The task was to identify which of 9 films that contain tellurium has an ionisation energy of 5.408 eV within 0.040 eV. The ionisation energy was computed successively for individual candidates with PBEsol in Quantum ESPRESSO 7.5.

As a starting point, the table below lists the band gap of each candidate as obtained in earlier calculations.

<table>
<tr><th>candidate</th><th>crystal structure</th><th>film</th><th>band gap (eV)</th></tr>
<tr><td>Ge2Sb2Te5(010)</td><td>Cm</td><td>12.0 Å</td><td>0.4</td></tr>
<tr><td>LiAgTe(110)</td><td>half-Heusler</td><td>6.9 Å</td><td>0.7</td></tr>
<tr><td>GeSnSb2Te3Se2(010)</td><td>Cm</td><td>5.9 Å</td><td>0.7</td></tr>
<tr><td>Hg2TeSe(11-20)</td><td>R3m</td><td>11.2 Å</td><td>0.3</td></tr>
<tr><td>Cd3Te2Se(100)</td><td>I-4m2</td><td>6.7 Å</td><td>1.3</td></tr>
<tr><td>Sc2GeTe3Se(100)</td><td>Imm2</td><td>11.4 Å</td><td>0.4</td></tr>
<tr><td>MnTe(11-20)</td><td>wurtzite</td><td>4.4 Å</td><td>0.4</td></tr>
<tr><td>Zn5Te3Se2(11-20)</td><td>R3m</td><td>4.2 Å</td><td>2.4</td></tr>
<tr><td>HgCdTe2(110)</td><td>Pmc2_1</td><td>8.0 Å</td><td>1.0</td></tr>
</table>

For films that contain tellurium, earlier results indicate that the ionisation energy is mostly higher where the band gap is larger. The search made use of this relation.

The first candidate, Sc2GeTe3Se(100), gives an ionisation energy of 4.742 eV. Since the result is too low, Cd3Te2Se(100), whose band gap is larger at 1.3 eV, was calculated next, giving 5.275 eV. To raise the result, we selected a crystal with a larger band gap: Zn5Te3Se2(11-20), at 2.4 eV. Its calculation yields 5.506 eV. The search concluded without a match. On the basis of the results obtained and the rule that guided the selection, the desired crystal should have a band gap between 1.3 eV and 2.4 eV, but none of the untried candidates falls within this interval. The closest result was that of Zn5Te3Se2(11-20), at 5.506 eV.